Our task is to find the strain along [001] under uniaxial stress that brings the density of MnFePt2 (I-4m2) to 14.451 g/cm³, within 0.006 g/cm³. Each trial is a calculation with MACE-MPA-0, run in MACE 0.3.16. Not every setting can be computed. The runs are limited to -1.5, -1, -0.5 and 0 %.

A first calculation at 0 % gives 14.440 g/cm³.

Here the result is too low. Since stretching a crystal usually lowers its density, we can tell where to look rather than guess. The next run uses −0.5 %, and it yields 14.469 g/cm³. We have now tried −0.5 % and 0 %, which sit next to each other among the settings. Their results lie on either side of 14.451 g/cm³, but neither is close enough. The best we can report is 0 %, with 14.440 g/cm³. A straight line between the two points meets the target at roughly −0.19 %.